# Which biaxial strain in the (001) plane gives BaAl2In2 (Imm2) the desired volume per atom

For BaAl2In2 (Imm2), we search for the biaxial strain in the (001) plane that gives a volume per atom of 27.934 Å³ within 0.040 Å³. The runs use PET-OMat-S in UPET 0.3.1. Calculations are available only at 0, +1.2, +2.4 and +3.6 %.

A first run at +1.2 % yields 27.639 Å³. Because stretching a crystal usually gives it more volume, a result that is too low points to +2.4 %. That setting gives 27.939 Å³. The result lies within the tolerance. The search ends after two runs. Interpolated, the setting for exactly 27.934 Å³ is about +2.38 %.